## Finding the biaxial strain in the (111) plane that gives GaCo (CsCl type) a chosen density

At which biaxial strain in the (111) plane does the density of GaCo (CsCl type) reach 9.51 g/cm³, within 0.02 g/cm³? Calculations with HSE06 in the unnamed code answer this. Runs can be made at -1.5, -0.75, 0, +0.75 and +1.5 % only.

The first run is made at 0 %. The result is 9.34 g/cm³. So far the value was too low. The search moved to -1.5 % because stretching a crystal usually lowers its density. This run gave 9.51 g/cm³. The result lies within the tolerance. No further runs were needed.